Which of 12 crystals of space group Cm has an effective hole mass of 0.391 mₑ, within 0.090 mₑ? The effective hole mass is calculated for one candidate at a time, with PBEsol in SIESTA. All structures were first relaxed with r2SCAN. The values were then calculated on these structures.

The table lists the candidates with their minimum direct gap. The values come from earlier calculations.

| candidate | minimum direct gap (eV) |
|---|---|
| Y2ScInN4 | 1.3 |
| Y2ScAlN4 | 1.1 |
| GaAl3N4 | 3.6 |
| AlGaIn4N6 | 0.7 |
| Sc2NbSbO8 | 3.4 |
| Li4Nb4SO7 | 1.5 |
| AlGa3B2N6 | 2.9 |
| AlIn3B2N6 | 0.8 |
| Al3BN4 | 3.5 |
| GaB3P4 | 0.8 |
| Ta2O5 | 3.0 |
| TaNbAl2O8 | 3.8 |

Earlier results for crystals of space group Cm suggest a rule. A larger minimum direct gap mostly comes with a larger effective hole mass. Candidates were chosen with this in mind.

The first calculation, for Ta2O5, gives 2.165 mₑ. The value is too high. The search moves to a smaller minimum direct gap. Li4Nb4SO7, with 1.5 eV, gives 0.696 mₑ. A straight line through the two latest results points to a minimum direct gap near 1.2 eV. Y2ScAlN4 has a minimum direct gap of 1.1 eV, the closest among those left. The result is 0.589 mₑ. The result is above the target. So the next candidate has a smaller minimum direct gap: AlIn3B2N6, at 0.8 eV. It gives 0.386 mₑ. The crystal meets the condition. The search took four runs.